The question is which of 13 films that contain germanium has a work function of 3.52 eV, to within 0.02 eV. Candidates are calculated one after the other with PBE in VASP.

Earlier calculations give the mean nearest-neighbour distance of each candidate. The values are listed below.

```
candidate        crystal structure                               film  mean nearest-neighbour distance (Å)
Pt2SiGe(010)                Pmc2_1                             12.2 Å                               2.4227
MgNi2AgGe2(100)             Pmn2_1                              8.1 Å                               2.4709
Ni2Ge(100)                    Pnma                              7.7 Å                               2.3752
TiCuGe(100)                   Cmcm                              7.5 Å                               2.5046
NbNi2Ge(100)                  Pmmn                              8.0 Å                               2.4563
Ni2SiGe(100)                  P2_1                              9.3 Å                               2.3530
NiPdGe2(110)                  Pmm2                              4.8 Å                               2.4467
Ge4Br(0001)                      –  13 Å, H-capped, Br at the surface                               2.4275
FeGe(10-10)                 P6/mmm                              5.7 Å                               2.4206
NbIrGe(001)                   Pnma                              3.7 Å                               2.5708
WSiGe(010)                    Cmcm                              8.1 Å                               2.5916
LaPtGe(110)                 I4_1md                              6.1 Å                               2.6448
Si2GeC(11-20)                  R3m                              6.8 Å                               2.0077
```

Earlier results for films that contain germanium show that the mean nearest-neighbour distance and the work function mostly move in opposite directions. This trend guides the choice of candidates.

1. The search starts with Pt2SiGe(010), which gives 4.63 eV.
2. Too high a value calls for a larger mean nearest-neighbour distance. The candidate WSiGe(010), with 2.5916 Å, is calculated next and gives 4.32 eV.
3. The result is above the target. Moving to a larger mean nearest-neighbour distance leads to LaPtGe(110), whose mean nearest-neighbour distance is 2.6448 Å. The calculation gives 3.52 eV.

This is the crystal that was looked for. No further candidate needs to be examined.